**Finding the biaxial strain in the (001) plane that gives ZnS (zinc blende) a chosen mean nearest-neighbour distance**

At which biaxial strain in the (001) plane does the mean nearest-neighbour distance of ZnS (zinc blende) reach 2.330 Å? We allow a tolerance of 0.001 Å and find the answer with PBEsol calculations in Quantum ESPRESSO. The settings available to us are limited to -1, 0, +1 and +2 %, so the search has to stay within these values.

The search starts at 0 %, where the result is 2.317 Å. At this point the result is too low. Here a basic fact helps us: stretching a crystal usually moves its atoms apart. Following it, we choose +2 % for the next run and obtain 2.329 Å. This is close enough to the target of 2.330 Å, so the search ends after two runs.